At which biaxial strain in the (10-10) plane does HfW2MoN4 (P-3m1) have a mean nearest-neighbour distance of 2.2169 Å, to within 0.0020 Å? Calculations with PBE in VASP are used to answer this. At present, the calculations can be carried out at -1.5, 0, +1.5 and +3 % only.

The search begins at 0 %, which gives 2.2047 Å.
So far the result is too low. It is known that stretching a crystal usually moves its atoms apart. Following this, the search moves to +1.5 % and obtains 2.2156 Å.
That is close enough to 2.2169 Å, and the search stops after two runs.